Calculations with PBEsol, performed in VASP, are used to determine the biaxial strain in the (001) plane at which W3Si5Ge (Cm) attains a density of 10.14 g/cm³, within 0.03 g/cm³. Calculations can be carried out only at the following settings: 0, +1.2, +2.4 and +3.6 %.

The initial run is made at 0 % and gives 10.35 g/cm³. At this stage the result was too high. It is known that stretching a crystal usually lowers its density. Accordingly, the search moved to +2.4 %, where the calculated value was 9.98 g/cm³. A linear estimate from the last two runs places the target near +1.4 %. The closest available setting is +1.2 %, which gives 10.16 g/cm³. This satisfies the tolerance. In total the search comprised three runs.